**The density of CdTe (wurtzite) as a function of biaxial strain in the (11-20) plane, and where it meets the target**

At what biaxial strain in the (11-20) plane does the density of CdTe (wurtzite) come to 5.945 g/cm³, within 0.010 g/cm³? Calculations with PBEsol in GPAW will settle this. We should keep in mind that runs can only be made at the following settings: -2, -1, 0, +1 and +2 %.

At +2 %, the starting point, the result is 5.764 g/cm³. The value so far is too low. Since stretching a crystal usually lowers its density, the next setting should lie on the side this indicates, and so we take 0 %, which gives 5.884 g/cm³. The straight line through the two most recent results crosses the target close to -1.0 %. So we run at -1 %, the nearest setting, and get 5.941 g/cm³. That lies within the tolerance of the target, so the search ends here.

In order of execution, the runs discussed so far are summarised below.

| strain (%) | density (g/cm³) |
|---|---|
| 2 | 5.764 |
| 0 | 5.884 |
| -1 | 5.941 |